## Finding a target refractive index among crystals of space group Cm

Question: which of 15 crystals of space group Cm reaches a refractive index of 2.23, within 0.05? Candidates are taken one by one and calculated with PBEsol in VASP.

The minimum direct gap of each candidate is known from earlier calculations:

| candidate | minimum direct gap (eV) |
|---|---|
| CaMg2ZnCd2Se6 | 1.44 |
| BeCu2SiSeS3 | 1.31 |
| Sc2SiSnO7 | 4.06 |
| MgTaVO6 | 2.42 |
| Be5HgTe6 | 1.87 |
| YScC3N6 | 2.23 |
| Al2GaB3N6 | 4.12 |
| GaInB2N4 | 1.91 |
| Y2HfGeO7 | 4.37 |
| Mg4TeS3 | 1.85 |
| ScAlIn2N4 | 1.89 |
| Al2GaIn2P5 | 1.61 |
| Na2IBrO6 | 3.98 |
| NaPTeH2O3 | 2.87 |
| B6Sb5As | 1.04 |

The choice is guided by a trend seen earlier for crystals of space group Cm. Those with a larger minimum direct gap mostly show a lower refractive index. The search begins with Na2IBrO6, whose refractive index is 1.53. The result is too low. We move to a crystal with a smaller minimum direct gap, MgTaVO6 (2.42 eV), which gives 2.21. So this crystal meets the target 2.23, and no further candidates need to be checked.